The question is which biaxial strain in the (001) plane brings the density of TiSi (Cmmm) to 4.287 g/cm³, within 0.010 g/cm³. Calculations with PBEsol in SIESTA answer it. The set of possible settings is limited to -1.5, 0, +1.5 and +3 %.

Starting at -1.5 % yields 4.516 g/cm³. So far the result is too high. Since stretching a crystal usually lowers its density, the next setting is 0 %. It gave 4.437 g/cm³. Fitting a straight line to the last two points puts the target at about +2.8 %. The run at +3 %, the nearest option, gives 4.284 g/cm³. The value falls inside the tolerance. The search took three runs in all.

For reference, each run from the steps above is listed here in sequence.

| strain (%) | density (g/cm³) |
|---|---|
| -1.5 | 4.516 |
| 0 | 4.437 |
| 3 | 4.284 |